The ionisation energy of WS2 (P6_3/mmc) was to be brought to 5.22 eV, within 0.02 eV, by choice of the number of layers. The runs used rev-vdW-DF2 in CP2K 2026.2. Before these calculations, the structures had been relaxed with PBE+D3(BJ). No runs were possible between or beyond the listed settings, which were 1, 2, 3 and 4 layers.

A first run at 2 layers gave 5.39 eV. The result exceeded the target, but a single run gave no direction. A second run at 3 layers gave 5.26 eV. The direction was right but the step too short. The next run, at 4 layers, gave 5.21 eV. This was close enough to 5.22 eV, and the search was closed after three runs.